### Finding the share of In replaced by Al that gives In2O3 (R-3c) a target band gap

At which share of In replaced by Al does the band gap of In2O3 (R-3c) reach 2.91 eV, within 0.30 eV? You answer this with HSE06@PBE calculations in GPAW. You start from structures that were already relaxed with PBE. For this task, you pick your runs from 0, 25, 50, 75 and 100 % and from nothing else.

At 100 %, the first calculation yields 7.69 eV. The first value is too high, and the setting behind it already lies at the edge of the range. The remaining candidates all lie on one side, and 50 % comes next. It yields 3.81 eV. The last step went the right way but not far enough, so the next run goes further, to 25 %. It gives 3.06 eV. The value is within the tolerance, and the search ends after three runs.